**Among crystals that contain carbon, a crystal with a given minimum direct gap**

Which of 8 crystals that contain carbon has a minimum direct gap of 1.80 eV, within 0.10 eV? The minimum direct gap is calculated with HSE06 in Quantum ESPRESSO 7.5 for one candidate at a time. The structures used here had been relaxed beforehand with PBE.

The following table gives the known mean atomic mass of each candidate.

```
candidate          mean atomic mass (u)
TiSi3C4 (P3m1)                     22.5
SiC (P3m1)                         20.0
SiC (wurtzite)                     20.0
TiSi5C6 (P3m1)                     21.7
SiC (R-3m)                         20.0
TiSiC2 (P6_3mc)                    25.0
HfSi5C6 (P3m1)                     32.6
SiC (zinc blende)                  20.0
```

Among crystals that contain carbon, a higher mean atomic mass has mostly gone with a smaller minimum direct gap in earlier results, and this guides the search.

The first candidate is SiC (R-3m), and its minimum direct gap comes out as 2.73 eV. Since the result is too high, the next candidate has a higher mean atomic mass. This is TiSi3C4, at 22.5 u, and it gives 2.18 eV. Linear estimation from the last two results suggests a mean atomic mass of about 24.2 u. Nearest among those left is TiSiC2, with 25.0 u, which gives 1.87 eV. The crystal thus meets the target within the tolerance, and the search ended.